Using PBE in Quantum ESPRESSO 7.5, we searched for the biaxial strain in the (0001) plane that brings the density of TaNbIn2Fe4 (R-3m) to 10.682 g/cm³, with a tolerance of 0.020 g/cm³. Our runs are restricted to -1.2, 0, +1.2 and +2.4 %, which means any answer must come from among these points.

The first run, at +1.2 %, gave 10.356 g/cm³. The value obtained so far was too low, and since stretching a crystal usually lowers its density, the search moved to 0 %, which gave 10.517 g/cm³. The last two runs, joined by a straight line, point to about −1.2 %. At −1.2 %, the nearest setting we could use, the calculation gave 10.678 g/cm³. Since this is within the tolerance, the search was complete.